The aim here is to find the share of Mg replaced by Zn for which MgSiN2 (Pna2_1) has a mean nearest-neighbour distance of 1.832 Å, to within 0.001 Å. Calculations were carried out with Quantum ESPRESSO at the PBE level. Runs are available at 0, 25, 50, 75 and 100 % and at no other settings.

At 100 %, the calculated value is 1.827 Å. An undershoot at the very first run, which used the outermost setting, leaves a single direction open. Moving one step in that direction, to 50 %, gives 1.833 Å. This meets the target of 1.832 Å: at 50 %, the value is 1.833 Å. In total, two runs were required.